**Matching a target elastic constant C44 within a set of crystals that contain oxygen**

Among 11 crystals that contain oxygen, one with an elastic constant C44 of 40.88 GPa ± 2.00 GPa is sought. Each candidate is calculated in turn, using MACE-MPA-0 in MACE.

The formation energy of each candidate is known from earlier calculations:

| candidate | structure | formation energy (eV/atom) |
|---|---|---|
| Cd4SiGeO8 | I-4 | −1.727 |
| CdO | zinc blende | −1.134 |
| Ba4NaBi3O | I4/mcm | −1.253 |
| GaInAg2O4 | P-6m2 | −1.240 |
| YInO3 | R3c | −2.681 |
| TiBe2GeO6 | R3 | −2.427 |
| CdPbO3 | cubic perovskite | −0.599 |
| CaCdO2 | P4/mmm | −2.144 |
| TaSi2BiO8 | I-4m2 | −2.532 |
| Mg3Cu4O7 | R3m | −1.481 |
| LuScO3 | P-3m1 | −3.660 |

Earlier results for crystals that contain oxygen show that those with a higher formation energy mostly have a lower elastic constant C44. This guides the choice of candidates.

1. Starting with Ba4NaBi3O, the calculation gives 17.86 GPa.
2. The value is too low. CaCdO2, with a lower formation energy of −2.144 eV/atom, comes next and gives 54.14 GPa.
3. By a linear estimate from the last two results, the target lies at about −1.818 eV/atom in formation energy. Next is Cd4SiGeO8 (−1.727 eV/atom): 34.22 GPa.

Outcome: no match. Expected formation energy: −2.144 eV/atom to −1.727 eV/atom, based on results to date and the rule guiding the search. Untried candidates in this interval: none. Closest: Cd4SiGeO8, at 34.22 GPa. Total: three runs.